Using VASP 6.6.1 at the PBEsol level, I search for the strain along [110] under uniaxial stress that brings the volume per atom of Co4Ni5Mo3 (P4/mmm) to 11.299 Å³, with a tolerance of 0.005 Å³. For this question I was limited to -2.25, -1.5, -0.75 and 0 %.

My first run, at 0 %, gives 11.331 Å³. At this point my result was too high. It is known that stretching a crystal usually gives it more volume, so the next setting I chose was −0.75 %, and it yielded 11.301 Å³. This matches the target of 11.299 Å³ within the tolerance, so I stopped the search after two runs.